### Determination of the pressure that gives Al5Cu (Pmmn) a specified mean nearest-neighbour distance

The task is to determine the pressure at which the mean nearest-neighbour distance of Al5Cu (Pmmn) reaches 2.6613 Å, within 0.0020 Å. This is addressed by calculations with PBEsol in VASP 6.6.1. Calculations are available only at the following settings: 0, 1.5, 3 and 4.5 GPa.

An initial run is made at 0 GPa and gives 2.6752 Å. The value so far is too high. Since pressure usually brings the atoms closer together, the next run uses 1.5 GPa, which gives 2.6663 Å. Drawing a straight line through the two most recent results gives an estimate of about 2.3 GPa. At 3 GPa, the nearest setting available, the value is 2.6575 Å. The neighbouring settings 1.5 GPa and 3 GPa give results on either side of 2.6613 Å, and both miss the tolerance. The best available setting is therefore 3 GPa, with 2.6575 Å. On a straight line between the two results, the target corresponds to about 2.4 GPa.